At which biaxial strain in the (0001) plane does the volume per atom of BaVSe3 (P6_3/mmc) come to 24.525 Å³, within 0.100 Å³? Runs with PBE in GPAW 26.7.0 were made to find out. No runs were possible between or beyond the listed settings, which were -3, -1.5, 0, +1.5 and +3 %.

The first run, at 0 %, gave 25.590 Å³. So far the value had been too high. It is known that stretching a crystal usually gives it more volume. On that basis -1.5 % was chosen next, and it gave 25.079 Å³.

A linear estimate from the last two runs put the target at about -3.1 %. The run was made at -3 %, the nearest available, and gave 24.561 Å³. This was close enough to 24.525 Å³, and the search was closed after three runs.

The table below records every run in the order in which it was carried out.

```json
[
  {"strain (%)": 0, "volume per atom (Å³)": 25.590},
  {"strain (%)": -1.5, "volume per atom (Å³)": 25.079},
  {"strain (%)": -3, "volume per atom (Å³)": 24.561}
]
```